### Search of crystals that contain selenium for a given band gap

Which of 12 crystals that contain selenium has a band gap of 0.927 eV, within 0.090 eV? Candidates are calculated one by one with sX-LDA in VASP. Geometry came from a prior r2SCAN relaxation. Mean atomic mass is already known for all candidates:

| candidate | structure | mean atomic mass (u) |
|---|---|---|
| Zn2Cd2Te3Se | P3m1 | 102.2 |
| BeCu2SnSe4 | Aem2 | 71.3 |
| TiPbSe3 | cubic perovskite | 98.4 |
| In4Cu4Se7S | Imm2 | 81.1 |
| Cd2Pb2Te3Se | P3m1 | 137.6 |
| Zn5Se4S | R3m | 67.5 |
| BeCu2SnSe4 | I-4 | 71.3 |
| PdPt3Te5Se3 | R3 | 130.5 |
| Hg3TeSeS | Imm2 | 140.1 |
| NaLi2TaSe3S | Cm | 60.8 |
| Cd2TeSe | P4/nmm | 107.8 |
| Pt2TeSe | P4/mmm | 149.2 |

For crystals that contain selenium, a higher mean atomic mass has mostly gone with a smaller band gap in earlier results. That trend steers the selection.

1. Cd2Pb2Te3Se is run first and gives 1.534 eV.
2. This is too high, so a crystal with a higher mean atomic mass comes next: Pt2TeSe, whose mean atomic mass is 149.2 u. It gives 0.000 eV.
3. Line through the last two results: mean atomic mass ≈ 142.2 u. Nearest candidate left is Hg3TeSeS at 140.1 u. It gives 0.000 eV.

Search closed without a match. From the results so far and the selection rule, the wanted crystal should have a mean atomic mass between 137.6 u and 140.1 u, but none of the untried candidates falls in that range. Closest result: 1.534 eV for Cd2Pb2Te3Se.